InN (wurtzite): mean nearest-neighbour distance controlled by share of In replaced by Al

To locate the share of In replaced by Al that brings the mean nearest-neighbour distance of InN (wurtzite) to 2.1531 Å (tolerance 0.0100 Å), we carried out a series of PBEsol calculations with Quantum ESPRESSO 7.5. Calculations are available only at the following settings: 0, 25, 50, 87.5 and 100 %.

The search started at 25 % with a result of 1.9891 Å. This lies below the target. A second run at 50 %, needed to determine the direction of change, yields 1.9587 Å. The last step went in the wrong direction, so the next run was made on the other side, at 0 %. It gives 2.1586 Å. The tolerance is thus satisfied, and the search terminates after three runs.